### Be2C (antifluorite): setting the lattice thermal conductivity at 300 K by way of the biaxial strain in the (001) plane

Using PBEsol in VASP 6.6.1, we look for the biaxial strain in the (001) plane that brings the lattice thermal conductivity at 300 K of Be2C (antifluorite) to 93.6 W/(m K), within 4.0 W/(m K). Now, runs can be done at -3, -1.5, 0, +1.5 and +3 %, but not at any other setting.

First we try 0 %. That gives 111.4 W/(m K). Too high, but one run alone doesn't show the direction, so we try -3 % next and get 149.7 W/(m K). From the last two runs, a straight line suggests about +1.4 %. So +1.5 % is next, being the nearest we have, and it comes out at 93.3 W/(m K). So we have hit the target of 93.6 W/(m K) within the tolerance, and it took three runs in total.